Which of 12 crystals of space group I4/mmm has a mean nearest-neighbour distance of 2.7328 Å, within 0.0300 Å? To find out, the mean nearest-neighbour distance is calculated with PBEsol in VASP, one candidate at a time. Each candidate comes with a known mean atomic mass, collected in the table below.

| candidate | mean atomic mass (u) |
|---|---|
| La2As | 118 |
| CsAuI3 | 142 |
| SrAu2Ge2 | 125 |
| Y2TeO2 | 67 |
| YNbSi4 | 49 |
| SnPb4Te5 | 159 |
| Mg2CdO3 | 35 |
| Nb3Cu4 | 76 |
| Li3Pd | 32 |
| ScAl2InAs4 | 64 |
| GdGa8Ru4 | 86 |
| YbNi2Ge2 | 87 |

For crystals of space group I4/mmm, previous calculations show that those with a higher mean atomic mass usually also have a larger mean nearest-neighbour distance, and the search makes use of this trend. The search starts with Nb3Cu4, which gives 2.6059 Å. That is too low, so the next candidate should have a higher mean atomic mass: YbNi2Ge2, with 87 u. It gives 2.4750 Å. Contrary to the rule of thumb, YbNi2Ge2 lands further from the target, a reminder that the mean atomic mass does not tell the whole story. The search continues from here. Since the value is below the target, the search moves to a crystal with a higher mean atomic mass, namely SrAu2Ge2 (125 u), which gives 2.7338 Å. That is within the tolerance, so this crystal is the one the search was looking for, found after three runs.